Target: a minimum direct gap of 0.44 eV for ZnCdO2 (P3m1), give or take 0.01 eV. The setting to find is the biaxial strain in the (0001) plane. Calculations are done with LAK in VASP. The crystal structures were relaxed beforehand with r2SCAN, a different method from the one used here. The available settings are 0, +1.5, +3 and +4.5 %. There are no runs at any other setting.

The first run is at +4.5 % and gives 0.51 eV. Too high at an extreme setting means the search can only move one way. The next run uses +1.5 % and returns 0.44 eV. That meets the target of 0.44 eV within the tolerance, which ends the search.